## Choosing the biaxial strain in the (110) plane for a desired density in Ti2SnPbO6 (P4mm)

This section determines the biaxial strain in the (110) plane for which Ti2SnPbO6 (P4mm) attains a density of 6.522 g/cm³, to within 0.010 g/cm³, using r2SCAN calculations in VASP. The calculations are possible at the settings -1.5, -0.75, 0, +0.75 and +1.5 % and at no others.

As a starting point, a run at 0 % yields 6.464 g/cm³. So far the value is too low. Since stretching a crystal usually lowers its density, the next setting should lie on the side that corrects this, and -0.75 % was chosen. It gave 6.523 g/cm³. This is close enough to the target to end the search, which took two runs in total.